This exercise looks for a mean nearest-neighbour distance of 2.574 Å, within 0.030 Å, among 10 crystals that contain fluorine. Candidates are run one after the other with PBE in SIESTA.

Below, the candidates are listed with their known mean atomic mass.

```
candidate	structure	mean atomic mass (u)
HfGaAs2F	P-6m2	83.41
Na2LiTlF6	Fm-3m	37.13
CoF3	ReO3 type	28.98
LiF	rock salt	12.97
CsKTl2F6	F-43m	69.48
YF3	P-3m1	36.48
Na3ScI4F2	I4/mmm	65.95
Na4Cl3F	Pm-3m	27.16
Cs2NaYF6	Fm-3m	49.17
KCaCO3F	P-6m2	22.60
```

The search is guided by earlier results for crystals that contain fluorine: where the mean atomic mass is higher, the mean nearest-neighbour distance is mostly larger too. The first candidate is Na2LiTlF6. Its mean nearest-neighbour distance comes out as 2.200 Å. We need a higher value and therefore a higher mean atomic mass. The next candidate, Na3ScI4F2 (65.95 u), yields 2.572 Å. The search ends with this crystal, which meets the target after two runs.